The question was which of 11 single layers that contain selenium has an electron affinity of 3.28 eV, within 0.08 eV. The electron affinity had to be calculated with LAK in VASP 6.6.1 for one candidate at a time. The structures were not relaxed in these calculations but had been relaxed with PBEsol before.

As a starting point, here are the band gaps of the candidates from earlier calculations.

| candidate | band gap (eV) |
|---|---|
| Al8Te2Se5S | 2.3 |
| ZrHfSe4 | 0.9 |
| NbHgSeS2 | 1.8 |
| HgBiSeS2 | 1.1 |
| HgSbSeS2 | 1.6 |
| PtSnTeSeS2 | 0.6 |
| TaHgSeS2 | 2.0 |
| ZrTiSn2Se8 | 0.8 |
| GaSe | 2.9 |
| WSe2 | 1.9 |
| GeSnSe4 | 0.7 |

Among single layers that contain selenium, a larger band gap has mostly gone together with a smaller electron affinity in earlier results, and this guided the search.

I began with PtSnTeSeS2, whose electron affinity came out as 4.54 eV. The result being too high, the next candidate was WSe2, which has a larger band gap (1.9 eV). It gave 3.32 eV. This crystal is therefore the one sought, found after two runs.